Which of 12 crystals that contain gallium has a Fermi velocity of 2.1 ×10⁵ m/s, within 0.4 ×10⁵ m/s? The Fermi velocity is calculated with PBE+D3(BJ) in VASP 6.6.1, one candidate at a time.

Earlier calculations already give the mean nearest-neighbour distance of each candidate:

| candidate | mean nearest-neighbour distance (Å) |
|---|---|
| SrGaAg2 (R-3m) | 2.828 |
| GaCuO2 (P4mm) | 1.995 |
| GaAuO2 (P3m1) | 1.963 |
| Ga2Cu (P4/mmm) | 2.512 |
| Ga2BiSb (P4mm) | 2.874 |
| GaInO2 (P4mm) | 2.056 |
| GaAuSe2 (P3m1) | 2.608 |
| NaGaTeSe (R3m) | 2.748 |
| SrGaCu2 (R-3m) | 2.611 |
| GaSbAs2 (P3m1) | 2.538 |
| GaTe (rock salt) | 2.909 |
| GaAg (WC type) | 2.784 |

For crystals that contain gallium, earlier data suggest the mean nearest-neighbour distance and the Fermi velocity mostly rise together: a larger mean nearest-neighbour distance usually means a higher Fermi velocity. This steers the search.

First up is Ga2BiSb, which gives 5.9 ×10⁵ m/s. The result is above the target. Moving to a smaller mean nearest-neighbour distance, we try GaSbAs2 (2.538 Å), which gives 5.6 ×10⁵ m/s. That is too high, so a crystal with a smaller mean nearest-neighbour distance is next: GaCuO2, whose mean nearest-neighbour distance is 1.995 Å. It gives 5.2 ×10⁵ m/s. Too high, so the next pick has a smaller mean nearest-neighbour distance. That is GaAuO2 (P3m1), at 1.963 Å, and it comes out at 1.3 ×10⁵ m/s. The results so far, together with the search rule, narrow the wanted mean nearest-neighbour distance to between 1.963 Å and 1.995 Å. Unfortunately, no candidate left to try falls there, so the search ends here. The closest value we saw was 1.3 ×10⁵ m/s, for GaAuO2 (P3m1).